Screening crystals of four elements for a target formation energy

Which of 14 crystals of four elements reaches a formation energy of −2.928 eV/atom, within 0.100 eV/atom? PBEsol calculations in GPAW test one candidate at a time.

Each candidate's mean nearest-neighbour distance, taken from earlier calculations:

<table>
<tr><th>candidate</th><th>structure</th><th>mean nearest-neighbour distance (Å)</th></tr>
<tr><td>Sc2GeTe2Se2</td><td>Imm2</td><td>2.69</td></tr>
<tr><td>GaAgSeS</td><td>I2_12_12_1</td><td>2.39</td></tr>
<tr><td>TiFe2PbO6</td><td>R3</td><td>1.99</td></tr>
<tr><td>BiSbTe2Se2</td><td>C2/m</td><td>2.70</td></tr>
<tr><td>WMoSi3Ge</td><td>Amm2</td><td>2.61</td></tr>
<tr><td>Sr2MgB2O6</td><td>C2/m</td><td>1.66</td></tr>
<tr><td>AlRuBi2O6</td><td>Fm-3m</td><td>2.06</td></tr>
<tr><td>ZnPb2Te2S</td><td>P-3m1</td><td>2.90</td></tr>
<tr><td>AlGa3In2Sb6</td><td>C222</td><td>2.83</td></tr>
<tr><td>ZrHfPb2O6</td><td>Fm-3m</td><td>2.23</td></tr>
<tr><td>LiAlCuAu</td><td>F-43m</td><td>2.62</td></tr>
<tr><td>Lu2Co5RuB4</td><td>Cmmm</td><td>2.19</td></tr>
<tr><td>MgZnAgSb</td><td>F-43m</td><td>2.95</td></tr>
<tr><td>YCuTeO</td><td>P3m1</td><td>2.22</td></tr>
</table>

Earlier results for crystals of four elements show that a larger mean nearest-neighbour distance mostly goes with a higher formation energy, which guides the choice.

GaAgSeS comes first. Its formation energy is −0.462 eV/atom. The result is too high. Next comes Sr2MgB2O6, whose mean nearest-neighbour distance is smaller (1.66 Å). It gives −2.873 eV/atom. This crystal fits the target, so the search stops here.